## Finding the biaxial strain in the (001) plane that gives TaCrP8 (C2) a target volume per atom

At which biaxial strain in the (001) plane does the volume per atom of TaCrP8 (C2) come to 16.088 Å³, within 0.050 Å³? Calculations with PET-OMat-S in UPET answer the question. Runs exist only at the following settings: -2, -1, 0, +1 and +2 %.

We start at -1 % and obtain 15.814 Å³.

So far the result is too low. Because stretching a crystal usually gives it more volume, the next run uses 0 % and obtains 16.073 Å³. This value falls within the tolerance of the target, so the search ends here after two runs.